This search runs through 14 crystals that contain beryllium one by one. It stops at a volume per atom of 21.0 Å³, within 0.6 Å³. All calculations use PBE in VASP.

The mean atomic mass of all candidates is already at hand:

| candidate | structure | mean atomic mass (u) |
|---|---|---|
| BaBe3 | Fm-3m | 41 |
| Be2H3O | P-3m1 | 6 |
| Mg2BeS3 | P-62m | 26 |
| Be4Ga2C | P1 | 27 |
| Be2Te | rutile | 49 |
| Be8H | P-42m | 8 |
| ZnBe4Se | P3m1 | 30 |
| BeCdS4 | C2 | 42 |
| Be3Cd | Cu3Au type | 35 |
| Be3Bi2 | P6/mmm | 89 |
| BeB2P3 | C2 | 21 |
| ZnBe4Te | P3 | 38 |
| BeHN2 | R-3m | 10 |
| La2BeSe4 | R3m | 86 |

The choice is guided by earlier results for crystals that contain beryllium. There, a higher mean atomic mass usually means a larger volume per atom.

The opening candidate, Be8H, yields 7.7 Å³. This undershoots. The search turns to BeCdS4, whose mean atomic mass is higher at 42 u. The result is 20.8 Å³. This is the crystal sought. The search ends.